This search covers 12 films with (010) faces. The aim is an ionisation energy of 5.393 eV, within 0.100 eV, calculated with r2SCAN in VASP, one crystal after another.

Below, the table gives each candidate with its mean nearest-neighbour distance from earlier calculations.

| candidate | crystal structure | film | mean nearest-neighbour distance (Å) |
|---|---|---|---|
| LaAsTe(010) | Pnma | 8.3 Å | 2.7989 |
| GaAlSb2(010) | Pmc2_1 | 7.5 Å | 2.6295 |
| Ga3In2As5(010) | Cm | 4.1 Å | 2.4390 |
| HfTiO4(010) | P2_12_12 | 5.1 Å | 1.8609 |
| Al2GaInN4(010) | Cm | 6.5 Å | 1.8717 |
| ZnBeHgTe3(010) | Cm | 8.5 Å | 2.5133 |
| Al4GaAs5(010) | Cm | 4.0 Å | 2.3843 |
| Na2CuF4(010) | P2_1/c | 9.2 Å | 1.9968 |
| GaIn2SbAs2(010) | Cm | 8.6 Å | 2.5484 |
| Ag2S(010) | Cmcm | 13.9 Å | 2.4220 |
| ZrGeO4(010) | P2_1/c | 7.0 Å | 1.8707 |
| Sc3AlInN5(010) | Imm2 | 6.7 Å | 2.1681 |

For films with (010) faces, earlier results link a larger mean nearest-neighbour distance to a lower ionisation energy in most cases. That guides which candidate comes next.

1. First candidate: GaIn2SbAs2(010). Its ionisation energy comes out at 4.981 eV.
2. Too low. We pick Ag2S(010) with a smaller mean nearest-neighbour distance of 2.4220 Å and obtain 6.087 eV.
3. Linear estimate: a mean nearest-neighbour distance of about 2.5013 Å. Nearest remaining candidate: ZnBeHgTe3(010) (2.5133 Å). Result: 5.411 eV.

This crystal fits 5.393 eV, so the search closes after three runs.